Screening of crystals that contain molybdenum for a target mean nearest-neighbour distance

Sought: which of 10 crystals that contain molybdenum has a mean nearest-neighbour distance of 2.65 Å, within 0.02 Å. The mean nearest-neighbour distance is calculated with PBE in SIESTA 5.4.2, one candidate at a time. The candidates, with their known mean atomic mass:

| candidate | mean atomic mass (u) |
|---|---|
| ZnMo3N (Pm-3m) | 73.4 |
| Nb2Co3Mo3 (Amm2) | 81.3 |
| Zr3MoC4 (C2/m) | 52.2 |
| CrMo2N3 (R32) | 47.7 |
| Ta2Nb2WMoP6 (Amm2) | 84.4 |
| ZrHf2MoO8 (P2) | 56.0 |
| Ni3PtMo4 (P4/mmm) | 94.4 |
| Ti3MoSi4 (Pm) | 44.0 |
| CrMoN2 (P3m1) | 44.0 |
| MoSiGe (P4/nmm) | 65.6 |

Previous results for crystals that contain molybdenum indicate that a higher mean atomic mass mostly comes with a larger mean nearest-neighbour distance. Candidates were chosen with this in mind.

MoSiGe is calculated first. Its mean nearest-neighbour distance comes out as 2.62 Å. The result is too low, so a crystal with a higher mean atomic mass is taken next: ZnMo3N, with 73.4 u. It gives 2.22 Å. For ZnMo3N, the result went the wrong way, contrary to expectation from the mean atomic mass. Other factors evidently play a part. The search is continued. To bring the result up, Ni3PtMo4 is calculated next, with a higher mean atomic mass of 94.4 u. It gives 2.65 Å. This crystal meets the target. The search was completed in three runs.